**Search among crystals of three elements for a target effective hole mass**

An effective hole mass of 0.530 mₑ, within 0.020 mₑ, is the target of this search among 10 crystals of three elements. For each candidate, the effective hole mass is obtained from a separate LDA calculation in CP2K.

Earlier calculations provide the band gap for each candidate. These values are collected below.

| candidate | structure | band gap (eV) |
|---|---|---|
| Si3SnC4 | P-43m | 1.70 |
| PbZrO3 | P4mm | 1.96 |
| Ca2AsI | R-3m | 1.37 |
| LaYSe3 | P3m1 | 1.34 |
| Al4Sb3As | P-43m | 0.80 |
| Mg8S3O5 | C2 | 1.09 |
| LaYTe3 | P3m1 | 0.49 |
| In2SeS | P-3m1 | 0.45 |
| Zn4CdTe5 | I-4m2 | 1.21 |
| Al3GaSb4 | P-43m | 0.47 |

In earlier results for crystals of three elements, the effective hole mass is mostly larger when the band gap is larger. The selection of candidates is based on this.

For LaYSe3, the first candidate, the calculated effective hole mass is 0.274 mₑ. This result is below the target, so a crystal with a larger band gap is taken next: PbZrO3, whose band gap is 1.96 eV. It gives 0.526 mₑ. The search ends here, since this crystal reaches the target of 0.530 mₑ within the tolerance after two runs.